### Controlling the density of MoTeS (R3m) through the biaxial strain in the (0001) plane

To determine the biaxial strain in the (0001) plane at which MoTeS (R3m) attains a density of 6.68 g/cm³, within 0.02 g/cm³, a series of PBE+D3(BJ) calculations was carried out in VASP. Only the settings 0, +1.2, +2.4 and +3.6 % can be examined, as the runs are restricted to these values.

Starting at 0 %, the calculation gives 7.03 g/cm³. Because stretching a crystal usually lowers its density, a result that is too high points to the side of the range where +2.4 % lies, and the run at that setting gave 6.80 g/cm³. The straight line connecting the two latest results crosses the target at about +3.7 %, and the nearest available choice, +3.6 %, gives 6.69 g/cm³. This is close enough to the target of 6.68 g/cm³, and the search ended after three runs.